We sought, among 13 crystals of three elements, a crystal with a shear modulus of 44.4 GPa, within 3.0 GPa. The shear modulus was calculated for one candidate at a time with PBE in VASP. The table below gives the volume per atom of each candidate, taken from earlier calculations.

\begin{tabular}{lrr}
\hline
candidate & structure & volume per atom (Å³) \\
\hline
AlIn3N4 & P-43m & 14.527 \\
Ca3ZnO4 & Pm-3m & 13.252 \\
AlGa3Sb4 & P-4m2 & 30.050 \\
Ru2SiGe & Heusler & 13.345 \\
GeSn3O8 & Cmmm & 11.868 \\
Mg2PBr & P3m1 & 23.390 \\
Mg3CdO4 & Pm-3m & 10.953 \\
Ca4S3O & Pm-3m & 21.343 \\
K8Se3S & Pm-3m & 37.762 \\
TaNbTe8 & P422 & 30.481 \\
In4Sb3As & P-43m & 34.718 \\
KTlBr2 & P-3m1 & 38.437 \\
TaMoN & R3m & 12.835 \\
\hline
\end{tabular}

Previous results for crystals of three elements show a general tendency for the shear modulus to be lower when the volume per atom is larger, and candidates were chosen with this in mind.

The first candidate is Ca3ZnO4, for which the shear modulus comes out at 73.2 GPa.

The value lies above the target. The next candidate, Mg2PBr, has a larger volume per atom of 23.390 Å³ and yields 18.8 GPa.

A straight line through the last two results puts the target at a volume per atom of about 18.619 Å³. Of the remaining candidates, Ca4S3O comes closest (21.343 Å³), and it gives 44.0 GPa.

The search thus ends with this crystal, whose value agrees with the target of 44.4 GPa within the tolerance.